Crystals of four elements screened for band gap

Among 10 crystals of four elements, one with a band gap of 3.472 eV (tolerance 0.100 eV) is sought. Each candidate is calculated in turn at the SCAN level in GPAW 26.7.0. Geometry relaxation had been carried out with r2SCAN and was not repeated here.

The following table lists the candidates with their mean atomic masses, which are known beforehand.

| candidate | mean atomic mass (u) |
|---|---|
| ScAlBi2O6 (P4/mmm) | 58.59 |
| Ti2SiSnO8 (Imm2) | 30.88 |
| LiTi2AlO6 (Pmm2) | 22.57 |
| GaInSbAs (R3m) | 95.31 |
| TiVW2C2 (Pm) | 81.75 |
| BaAl2SnO6 (P4/mmm) | 40.60 |
| ScNbPb2O6 (Amm2) | 64.83 |
| LuY3Al2O9 (P31m) | 42.64 |
| InSiCN (P3m1) | 42.23 |
| GaInAsP (R3m) | 72.61 |

For crystals of four elements, earlier results indicate that a higher mean atomic mass mostly goes with a smaller band gap. The next candidate is chosen on this basis.

The search starts with ScNbPb2O6, which gives 3.156 eV.

Since the value is below the target, ScAlBi2O6 is chosen next for its lower mean atomic mass of 58.59 u. It yields 1.050 eV.

Contrary to expectation, ScAlBi2O6 lies further from the target. Factors other than the mean atomic mass evidently matter, and the search goes on. Since the value is below the target, LiTi2AlO6 is chosen next for its lower mean atomic mass of 22.57 u. It yields 3.439 eV.

This meets the target of 3.472 eV, so the search ends with this crystal after three runs.